## In search of the right biaxial strain in the (001) plane: the band gap of Ba2TiSnO6 (Fm-3m)

At which biaxial strain in the (001) plane does the band gap of Ba2TiSnO6 (Fm-3m) come to 3.052 eV, within 0.008 eV? I tried to answer this with WC calculations in GPAW 26.7.0. I used crystal structures that had already been relaxed with PBEsol. The settings available to me were limited to -2.25, -1.5, -0.75 and 0 %.

My first run, at 0 %, gives 2.980 eV.

Because I had started at an extreme setting and fallen short, there was only one direction left to go. I moved to −0.75 % and obtained 3.057 eV.

That meets the target: at −0.75 %, the value is 3.057 eV, after two runs in total.